Finding the pressure that gives Rb2S (antifluorite) a chosen electronic permittivity

At which pressure does the electronic permittivity of Rb2S (antifluorite) reach 3.339, within 0.020? Calculations with PBEsol in Quantum ESPRESSO answer this. Calculations are available only at the following settings: 0, 2, 4, 6 and 8 GPa.

The first run, at 0 GPa, gives 3.267. Since the first run already sat at one end of the range of settings and its value was too low, the remaining candidates all lie on one side of it. Of these, 4 GPa comes next, and it gives 3.413. A straight line through the last two runs reaches the target at about 2.0 GPa. The nearest available setting is 2 GPa, which gives 3.337. With this, the target of 3.339 is met within the tolerance, and the search is complete.